Reaching a target volume per atom in ZnO (zinc blende) by varying the strain along [111] under uniaxial stress

The question: at which strain along [111] under uniaxial stress does the volume per atom of ZnO (zinc blende) reach 11.569 Å³, within 0.010 Å³? Calculations with PBEsol in Quantum ESPRESSO 7.5 answer it. Runs are available only at -4.5, -3, -1.5 and 0 %.

At 0 %, the first run yields 11.780 Å³. So far the value is too high. We know that stretching a crystal usually gives it more volume. The search therefore moves to −3 %. The result is 11.641 Å³. Draw a straight line through the last two results. It meets the target near −4.6 %. We run the nearest setting, −4.5 %, and get 11.565 Å³. The target is reached at −4.5 %, with 11.565 Å³. This took three runs.